From 12 crystals that contain arsenic, find one with a volume per atom of 22.78 Å³, to within 0.50 Å³. Candidates are calculated singly with r2SCAN-L in VASP.

Known in advance is the mean atomic mass of every candidate:

```
candidate   structure  mean atomic mass (u)
AlGaInAs3        I4mm                  72.7
Al2InAs3         P3m1                  65.6
ZnGeAs2         I-42d                  72.0
Cu3AsSe4        P-43m                  72.7
Al3AsN2         I-4m2                  30.6
B5SbAs4           R3m                  47.5
Ga2CdGeAs4      I-42m                  78.0
BaAsH             R3m                  71.1
Cu3AsS4         P-43m                  49.2
MgSnAsP           R3m                  62.2
Al2GaAs3         P3m1                  58.1
B2SbAs             Cm                  54.6
```

Among crystals that contain arsenic, a higher mean atomic mass has mostly gone with a larger volume per atom in earlier results, so the search uses this as a guide.

First comes Al2InAs3. Its volume per atom is 24.69 Å³.

Too high. Next is Al2GaAs3, chosen for its lower mean atomic mass of 58.1 u, and it gives 22.87 Å³.

That matches the target of 22.78 Å³, and the search stops after two runs.